The question addressed here is at which biaxial strain in the (100) plane the volume per atom of ScAlO3 (Cm) equals 10.96 Å³ to within 0.01 Å³. Calculations with PBEsol in VASP are used to answer it. The available runs are restricted to the settings -1.5, -0.75, 0, +0.75 and +1.5 %.

A first calculation at +0.75 % gives 11.19 Å³. It is known that stretching a crystal usually gives it more volume. With the present value too high, the appropriate next setting is 0 %, and it gives 11.12 Å³. The last two results, joined by a straight line, reach the target at roughly -1.71 %. At -1.5 %, the nearest available setting, the result is 10.96 Å³. The result agrees with the target of 10.96 Å³ within the tolerance, so no further run is needed.